At which share of Si replaced by Ge does the density of W2MoSi6 (C222) reach 11.07 g/cm³, within 0.10 g/cm³? Calculations with LDA in Quantum ESPRESSO 7.5 answer this. Settings other than 0, 16.7, 50, 83.3 and 100 % are not available.

The first run, at 16.7 %, gives 9.38 g/cm³. Since the result is too low and the direction is not yet known, a second run at 0 % follows, giving 8.93 g/cm³. The last two runs, joined by a straight line, reach the target at about 79 %. The run at 83.3 %, the nearest setting, yields 11.00 g/cm³. This meets the target within the tolerance, and no further runs are needed.